The aim is to find the pressure at which SiGe (zinc blende) has a lattice parameter a of 5.5924 Å, to within 0.0030 Å. The runs use PET-OMat-S in UPET. The available settings are 0, 0.5, 1, 1.5 and 2 GPa, and no others.

The search begins at 0 GPa, with a result of 5.6002 Å. The value so far is too high. Since pressure usually shortens the lattice parameters, the next setting to try is 1 GPa. It gives 5.5750 Å.

The linear estimate from the last two runs is about 0.31 GPa. The closest available setting is 0.5 GPa, and it gives 5.5875 Å. Between 0 GPa and 0.5 GPa there are no other settings, and the target of 5.5924 Å lies between their results. Neither result is within the tolerance, so no setting fits. The best we have is 0.5 GPa, giving 5.5875 Å. A linear estimate places the target near 0.31 GPa.

Here are the runs from this text, listed in order.

```
pressure (GPa)   a (Å)
0               5.6002
1               5.5750
0.5             5.5875
```